The task is to find the pressure at which Ti4IrW3Si8 (Pm) has a mean nearest-neighbour distance of 2.446 Å, within 0.002 Å. Each trial is a PBEsol calculation in VASP. It should be borne in mind that the computations are limited to 0, 4, 8 and 12 GPa.

Starting at 0 GPa, the result is 2.484 Å. It is known that pressure usually brings the atoms closer together. With the present result too high, that points us towards 4 GPa, and the calculation there gives 2.471 Å.

From a linear estimate, about 11.7 GPa should hit the target. The closest available setting is 12 GPa, and its result is 2.445 Å. This lies within the tolerance, so we are finished after three runs.